Among 15 crystals of three elements, we look for one with a maximum zone-centre phonon frequency without LO shift of 646.0 cm⁻¹, within 20.0 cm⁻¹. The maximum zone-centre phonon frequency without LO shift is calculated with PET-OMAD-S using UPET, for one candidate after another. The following table lists the candidates together with their mean atomic mass, which is already known.

| candidate | mean atomic mass (u) |
|---|---|
| Ta2CuRu (I4/mmm) | 131.63 |
| Na2PtS2 (Immm) | 61.04 |
| HfTaC2 (R3m) | 95.87 |
| Pt2RhTe6 (C2/m) | 139.85 |
| GePbP2 (I-42d) | 85.44 |
| HfTi4N5 (R-3m) | 44.00 |
| Ti2ZnN2 (P4mm) | 37.83 |
| In2CS (R3m) | 68.43 |
| Cd2AsH (P4/mmm) | 75.19 |
| Nb5C2N3 (R-3m) | 53.06 |
| Si3Ge4Pb (P3m1) | 72.75 |
| KYSe2 (R-3m) | 71.49 |
| MgPdSb (half-Heusler) | 84.16 |
| GaIn4As5 (Imm2) | 90.36 |
| La6MgGa (P4/mmm) | 115.94 |

For crystals of three elements, a higher mean atomic mass has mostly gone together with a lower maximum zone-centre phonon frequency without LO shift in earlier results. We use this to decide which candidate to try.

1. The search starts with Na2PtS2, which gives 352.0 cm⁻¹.
2. Below the target: a lower mean atomic mass is needed, and Ti2ZnN2, at 37.83 u, gives 654.9 cm⁻¹.

This crystal therefore meets the target, and the search stops after two runs.